**Finding a crystal with a wanted product of resistivity and mean free path among crystals that contain palladium**

Which of 10 crystals that contain palladium has a product of resistivity and mean free path of 11.803 ×10⁻¹⁶ Ω m², within 0.300 ×10⁻¹⁶ Ω m²? We compute the product of resistivity and mean free path one candidate at a time with PBEsol in VASP.

Below are the volumes per atom of the candidates, as found in earlier calculations.

| candidate | structure | volume per atom (Å³) |
|---|---|---|
| In2Ni3Pd | P-6m2 | 15.8 |
| PdPt2 | I4/mmm | 14.8 |
| Ni2Pd | Immm | 11.9 |
| Ti2Pd | I4/mmm | 15.5 |
| AuPdSnBi | P3m1 | 22.3 |
| PdSb | NiAs type | 20.2 |
| ZrPdTe4 | C2/m | 26.3 |
| NiPdSn2 | P-3m1 | 18.2 |
| Ni3PdSiGe | P3m1 | 11.8 |
| Au3Pd | I4/mmm | 16.3 |

For crystals that contain palladium, earlier results mostly pair a larger volume per atom with a larger product of resistivity and mean free path, and this guides the search.

The first candidate is Ti2Pd, with a product of resistivity and mean free path of 11.180 ×10⁻¹⁶ Ω m². Since the value is too low, we pick In2Ni3Pd with its larger volume per atom (15.8 Å³) and obtain 11.595 ×10⁻¹⁶ Ω m². The result is within tolerance, so this is the crystal sought, and the search ends after two runs.